Search over strain along [001] under uniaxial stress for NaBr (rock salt): the band gap should come to 4.998 eV within 0.005 eV. Calculations: r2SCAN, GPAW 26.7.0. Only the settings -2, -1, 0, +1 and +2 % are open for runs.

The first run, at 0 %, gives 4.981 eV. The value is below the target, and the direction is not yet known. Second run at -1 % gives 4.999 eV. That lies close enough to the target of 4.998 eV, and the search stops here after two runs. Between the runs, an interpolation puts exactly 4.998 eV at about -0.94 %.